The aim is to find the biaxial strain in the (001) plane at which the volume per atom of W2MoO9 (Cmmm) reaches 16.242 Å³, within 0.050 Å³, using PET-OMat-S calculations in UPET. We can run the calculations at 0, +1.2, +2.4 and +3.6 %, and at no other settings.

A first run at 0 % comes out at 15.497 Å³. So far the result is too low. It is known that stretching a crystal usually gives it more volume. Following this, the search moves to +1.2 % and obtains 15.852 Å³.

Following a linear estimate from the last two results, the target lies near +2.5 %, so the next run is at +2.4 %. It gives 16.211 Å³. That is close enough to 16.242 Å³, and the search stops after three runs.